How to pick, from crystals that contain oxygen, a crystal with a given minimum direct gap

Here we search among 15 crystals that contain oxygen for a crystal with a minimum direct gap of 3.904 eV, give or take 0.100 eV. Each candidate is calculated separately with LDA in CP2K 2026.2. Earlier calculations have already provided the formation energy for every candidate, as shown in the table below.

| candidate | formation energy (eV/atom) |
|---|---|
| La2AlGaO6 (C2/m) | -3.3151 |
| Si2N2O (Cmc2_1) | -1.9638 |
| HgAs2O6 (P-31m) | -1.2111 |
| AlGaCu2O4 (P-3m1) | -1.9278 |
| MgAs2O6 (C2/m) | -1.5579 |
| ZrO2 (Pca2_1) | -3.8270 |
| MgO (wurtzite) | -2.7170 |
| LaYO3 (P3m1) | -3.7449 |
| BiOF (Fddd) | -1.8455 |
| Cd2Sn3O8 (C2/m) | -1.6211 |
| MgZn2O3 (P6_3mc) | -2.0072 |
| ScAlCu2O4 (P2/m) | -2.4375 |
| MgZnCd2O4 (R3m) | -1.5898 |
| LaVO4 (I4_1/amd) | -3.2796 |
| YAlO3 (Imma) | -3.7107 |

A helpful pattern comes from earlier results for crystals that contain oxygen: when the formation energy is higher, the minimum direct gap is mostly smaller. We use this to decide where to look. To get started, we calculate MgO and obtain 3.228 eV. That falls short of the target, so we move to a lower formation energy and calculate LaVO4 (-3.2796 eV/atom). The result is 2.977 eV. For LaVO4 the rule of thumb fails, since the value moved away from the target. We keep in mind that the formation energy is not all that counts and continue. Since the result is too low, the next candidate should have a lower formation energy. ZrO2, at -3.8270 eV/atom, gives 3.933 eV. Since this result falls within the tolerance, we have found the crystal that matches 3.904 eV, after three runs.